## Identification of a crystal with a target electron affinity among films with (11-20) faces

Calculations with PBEsol in VASP are used to search 11 films with (11-20) faces for one with an electron affinity of 3.50 eV, within 0.03 eV. Only one candidate is calculated at a time. The band gap of each candidate is known from earlier calculations and is listed in the table below.

| candidate | crystal structure | film | band gap (eV) |
|---|---|---|---|
| AlGaInP3(11-20) | P3m1 | 4.0 Å | 1.90 |
| Ag2IBr(11-20) | R3m | 8.9 Å | 1.70 |
| AgBiS2(11-20) | R-3m | 8.3 Å | 1.72 |
| MgZn2CdS4(11-20) | R3m | 7.8 Å | 2.37 |
| LuCuIN(11-20) | P3m1 | 5.6 Å | 1.03 |
| Mg2AsI(11-20) | R3m | 4.4 Å | 1.90 |
| Si2Ge(11-20) | P3m1 | 7.8 Å, H-capped | 1.13 |
| CdPb3S4(11-20) | R-3m | 10.2 Å | 0.57 |
| AlGaPN(11-20) | R3m | 6.9 Å | 0.64 |
| Al3AsP2(11-20) | P3m1 | 5.9 Å | 0.29 |
| ZnSiN2(11-20) | P3m1 | 9.1 Å | 1.09 |

For films with (11-20) faces, earlier results indicate that the electron affinity is mostly smaller where the band gap is larger. This trend is used in choosing the next candidate.

The first candidate is AlGaPN(11-20), and its electron affinity is found to be 4.19 eV. Since the result exceeds the target, the next candidate should have a larger band gap. Si2Ge(11-20) is chosen (1.13 eV), and 3.49 eV is obtained. The search is concluded here, as this crystal gives the required value.